Using PBEsol in VASP, we search for the strain along [001] under uniaxial stress at which Sc2GaN3 (I4/mmm) has a mean nearest-neighbour distance of 2.140 Å, to within 0.005 Å. Calculations are available only at -3.6, -2.4, -1.2 and 0 %.

A first run at -2.4 % returns 2.099 Å. The value so far is too low. Since stretching a crystal usually moves its atoms apart, the next run used -1.2 %, which gave 2.126 Å. The last step went the right way, yet not far enough. A further run at 0 % gives 2.153 Å. The search ends unsuccessfully: -1.2 % and 0 % are neighbours whose results enclose 2.140 Å, yet both miss the tolerance. Interpolating linearly gives about -0.6 %. Of the two, 0 % is closer, at 2.153 Å.